Our candidates are 11 films with (10-10) faces that contain sulfur. The goal is a minimum direct gap of 1.289 eV, within 0.050 eV. Each calculation uses PBEsol in GPAW and covers one crystal.

First, the mean nearest-neighbour distance of every candidate. Earlier calculations give these values:

```
candidate	crystal structure	film	mean nearest-neighbour distance (Å)
Pb3SeS2(10-10)	P-3m1	7.3 Å	2.730
ZnS(10-10)	wurtzite	16.4 Å	2.286
Zn3TeS2(10-10)	–	10 Å, Te at the surface	2.338
NaS(10-10)	P-62m	17.5 Å	2.471
LiGaS2(10-10)	P-3m1	15.3 Å	2.464
Al6SeC3S2(10-10)	P31m	15.5 Å	2.026
CdS(10-10)	wurtzite	14.3 Å	2.478
HgS(10-10)	P3_221	8.3 Å	2.372
CdPb2SeS2(10-10)	P-3m1	3.6 Å	2.590
Pb6SeS5(10-10)	P-3m1	3.6 Å	2.629
BeS(10-10)	wurtzite	17.7 Å	2.068
```

Earlier results for films with (10-10) faces that contain sulfur link the two properties the opposite way: a larger mean nearest-neighbour distance mostly comes with a smaller minimum direct gap. This holds for films with (10-10) faces that contain sulfur, and we use it to guide the choice.

1. Our first calculation is for CdPb2SeS2(10-10). It gives 0.818 eV.
2. This is too low, so we go to a crystal with a smaller mean nearest-neighbour distance. That is CdS(10-10), with 2.478 Å. Its result is 1.324 eV.

That is close enough to 1.289 eV. This crystal is the one we wanted.